To establish the pressure that gives Y2Al5BN8 (P3m1) a mean nearest-neighbour distance of 1.866 Å, within 0.001 Å, a series of PET-OMat-S calculations is run in UPET 0.3.1. Calculations are available only at 0, 3, 6 and 9 GPa.

Initially, a run is made at 0 GPa. It returns 1.883 Å.

The value obtained so far is too high. Since pressure usually brings the atoms closer together, the next setting is 6 GPa, which gives 1.865 Å.

This is within the tolerance of the target, and the search ends here.

Interpolated between the calculated points, exactly 1.866 Å would be attained at about 5.67 GPa.